### A target effective electron mass among crystals of space group Pc

For a set of 12 crystals of space group Pc, the task is to find one with an effective electron mass of 0.178 mₑ, within 0.040 mₑ. Candidates are calculated one by one with PBEsol in VASP. For each candidate, the band gap was already available from earlier calculations:

```
candidate	band gap (eV)
BaHg2Si2S7	1.86
Zn2SiGeAs4	0.56
KH2Br2ClO	2.34
Zn2GeSnN4	0.78
AlGaAg2O4	0.46
MgZnCl4	4.59
MgZnPI	0.84
ScTaO4	2.94
Cs2H2SeSO8	3.94
Zn2SiGeP4	0.96
ScGaInN3	1.26
MgZnSi2N4	3.50
```

The next candidate was chosen using a trend from earlier results for crystals of space group Pc: a larger band gap mostly goes with a larger effective electron mass.

Starting with MgZnCl4, the calculated effective electron mass is 0.458 mₑ. This is too high, so a crystal with a smaller band gap is next: Cs2H2SeSO8, whose band gap is 3.94 eV. It gives 0.874 mₑ. The result of Cs2H2SeSO8 goes against the rule of thumb and lies further from the target, so the band gap does not explain everything. The search continues. Since the value is too high, the next candidate is BaHg2Si2S7, with a smaller band gap of 1.86 eV. Its result is 0.422 mₑ. The last two results give a linear estimate of about 0.74 eV for the band gap. Among the candidates left, Zn2GeSnN4 is closest with 0.78 eV, and its result is 0.106 mₑ. A straight line through the last two results suggests a band gap near 1.03 eV. Of those remaining, Zn2SiGeP4 (0.96 eV) is closest, and it gives 0.427 mₑ. Since the value is too high, the next candidate is MgZnPI, with a smaller band gap of 0.84 eV. Its result is 0.176 mₑ. The search stopped here, since this crystal gives the required value within the tolerance.